**Reaching a target density for TiTa2VC4 (P2/m) by varying the biaxial strain in the (010) plane**

To find the biaxial strain in the (010) plane for which the density of TiTa2VC4 (P2/m) equals 10.67 g/cm³ within 0.03 g/cm³, we run a series of PET-OMAD-S calculations in UPET. We can run calculations at -2, -1, 0, +1 and +2 %, and at no other settings.

At 0 %, the starting point, the result is 10.40 g/cm³. So far the value is too low. Since stretching a crystal usually lowers its density, the next run moves to the side that this points to, with −1 %, and gives 10.54 g/cm³. A straight line through the last two runs reaches the target at about −1.9 %. The nearest available setting is −2 %, which gives 10.68 g/cm³. This run meets the target. At −2 % we obtain 10.68 g/cm³, and the search ends after three runs.